Which of the crystals that contain molybdenum has the required product of resistivity and mean free path

Among 16 crystals that contain molybdenum, we seek one whose product of resistivity and mean free path is 5.2 ×10⁻¹⁶ Ω m², to within 0.3 ×10⁻¹⁶ Ω m². Each candidate is calculated in turn with PBEsol, using VASP.

Earlier calculations provide the volume per atom for every candidate. These values are collected below.

| candidate | structure | volume per atom (Å³) |
|---|---|---|
| Nb2MoN3 | P-6m2 | 10.4 |
| Ti3Cu2Mo | P4/mmm | 14.5 |
| Ta3Mo | P4/mmm | 17.0 |
| W3Mo | Fm-3m | 15.6 |
| NbMoSi | Fmmm | 15.0 |
| Mo2Si3Ge | Amm2 | 13.7 |
| WMoC | P3m1 | 12.3 |
| TiMo | Cmmm | 15.4 |
| Co2WMo | Cmmm | 12.6 |
| Nb2Mo3 | I4/mmm | 16.1 |
| AgIrWMo | Pmm2 | 15.1 |
| PtRhMo2 | Pmm2 | 14.6 |
| TaWMo2 | P2/m | 15.9 |
| NbWMo2 | Heusler | 15.9 |
| NbMo | P2_1/m | 16.3 |
| Ta5Mo | Cmmm | 17.2 |

The choice is guided by a tendency seen in earlier results for crystals that contain molybdenum: a larger volume per atom mostly goes with a smaller product of resistivity and mean free path.

Starting with Mo2Si3Ge, we obtain 53.4 ×10⁻¹⁶ Ω m².

Too high a value calls for a larger volume per atom. The next candidate is Ta3Mo, at 17.0 Å³, and it yields 4.9 ×10⁻¹⁶ Ω m².

The value is within the tolerance of the target, and this crystal is the one sought.